Matching a set minimum direct gap across crystals that contain gallium

The question is which of 11 crystals that contain gallium has a minimum direct gap of 1.97 eV, within 0.09 eV. The minimum direct gap is calculated for one candidate at a time with PBEsol in ABINIT 10.8.3.

Each candidate has a volume per atom from earlier calculations. These values are collected in the table.

\begin{tabular}{lrr}
\hline
candidate & structure & volume per atom (Å³) \\
\hline
AlGaBN3 & P3m1 & 9.298 \\
Sc2GaInO6 & P-3m1 & 12.117 \\
Ga2B3P5 & Imm2 & 14.581 \\
Y5GaN6 & P-6m2 & 15.986 \\
Ga2O3 & R3m & 10.248 \\
ScAl2GaO6 & Imm2 & 9.303 \\
GaInO3 & R3m & 12.124 \\
YAl3Ga2N6 & Cm & 11.753 \\
GaAl3N4 & C2/m & 10.105 \\
Ga5SbAs2P2 & Imm2 & 22.705 \\
GaN & rock salt & 9.408 \\
\hline
\end{tabular}

The choice of candidate follows a rule for crystals that contain gallium. In earlier results, a larger volume per atom mostly came with a smaller minimum direct gap.

For GaInO3, the first candidate, the minimum direct gap is 0.75 eV. This is below the target. The next candidate should have a smaller volume per atom. The choice is AlGaBN3 (9.298 Å³), which gives 3.24 eV. The last two results, joined by a straight line, suggest a volume per atom of about 10.739 Å³. Among those left, Ga2O3 (10.248 Å³) is closest, and it gives 1.98 eV. This crystal is the one that was looked for.